The question was at which share of Al replaced by In the lattice parameter a of Al4GaSb5 (Imm2) comes to 4.437 Å, within 0.010 Å. We answered it with PET-OMAD-S calculations in UPET. No setting other than 0, 25, 50, 75 and 100 % is accessible to the calculations.

The first run, at 100 %, gave 4.544 Å. Starting at the limit of the range, the first run gave too high a value. The remaining settings all lie on one side of it. Of these, 75 % comes next. Its run gives 4.489 Å. A straight line through the last two runs reaches the target at about 51 %. The nearest available setting is 50 %, which gave 4.439 Å. This meets the tolerance. In total, the search required three runs.